Which of these 16 films that contain aluminium has an ionisation energy of 6.70 eV, within 0.08 eV? I calculated the ionisation energy with PBEsol in Quantum ESPRESSO 7.5, one candidate at a time. The table below gives the band gap of each candidate, taken from earlier calculations.

```
candidate	crystal structure	film	band gap (eV)
BaAlSiH(11-20)	P3m1	4.3 Å	0.5
Al4GaSb2As3(11-20)	R3m	4.2 Å	1.5
AlPO4(100)	I-4	5.1 Å	5.7
Al3GaBiAs3(11-20)	R3m	10.3 Å	0.3
Al2AsP(100)	Pmn2_1	5.9 Å	0.3
AlGa5N6(10-10)	P31m	4.8 Å	1.4
AlGaIn2O6(11-20)	R-3	5.3 Å	1.6
AlH3(11-20)	R-3c	11.0 Å	1.9
AlGaO3(001)	C2/m	11.1 Å	1.9
ScAl2Ga3N6(10-10)	P31m	9.7 Å	2.3
Al2Ga3Sb4As(100)	Imm2	4.3 Å	0.8
AlGa2AsP2(100)	I-4m2	7.8 Å	1.0
Al2Ge2O7(001)	C2/c	4.6 Å	3.3
Al3In2SbAs4(11-20)	R3m	8.4 Å	1.0
AlGa2InP4(010)	Cm	5.9 Å	1.1
AlGa3As3P(010)	Cm	6.0 Å	0.2
```

The choice follows a trend seen earlier among films that contain aluminium, where a larger band gap mostly goes with a higher ionisation energy.

The search starts at Al2Ga3Sb4As(100), whose ionisation energy is 4.93 eV. Too low. I moved to ScAl2Ga3N6(10-10), whose band gap is larger at 2.3 eV, and got 6.00 eV. By a straight line through the two latest results, the target lies near a band gap of 3.3 eV. So next is Al2Ge2O7(001), at 3.3 eV: 6.62 eV. That is close enough to 6.70 eV, so the search ends with this crystal.